Calculations with LDA in SIESTA serve to determine the biaxial strain in the (0001) plane at which LiYPCl (R3m) reaches an effective hole mass of 1.778 mₑ, within 0.060 mₑ. Before these calculations, all structures were relaxed with PBE+D3(BJ). The accessible settings are limited to 0, +0.75, +1.5 and +2.25 %, and no intermediate values can be run.

The first run, at 0 %, gives 1.587 mₑ. Because the opening run used the extreme setting and fell short of the target, the remaining options all lie on one side of it. Next in line is +1.5 %, with a result of 2.063 mₑ. Using a straight line through the last two runs, the estimate is about +0.60 %. The nearest setting, +0.75 %, yields 1.738 mₑ. This meets the target of 1.778 mₑ within the tolerance, and no further runs are needed after three runs.